For La2O3 (P-3m1), we searched for the biaxial strain in the (0001) plane that brings the in-plane stress to 6.2 GPa, allowing a deviation of 0.7 GPa, using PET-OMat-S+D3(BJ) as implemented in UPET. Runs are available at -3, -1.5, +1.5 and +3 % and at no other settings.

A first run at -3 % returns -7.4 GPa. The value so far is too low. Since more stretching needs more tensile stress, the next run moved to -1.5 %, which gave -3.4 GPa.

The linear estimate based on the last two runs is about +2.1 %. Running at +1.5 %, the nearest setting on offer, gives 3.1 GPa. Following a straight line through the two most recent runs, we expect the target around +2.9 %. At +3 %, the nearest available setting, we obtain 5.9 GPa. This is close enough to 6.2 GPa to satisfy the tolerance, and the search stops at this point.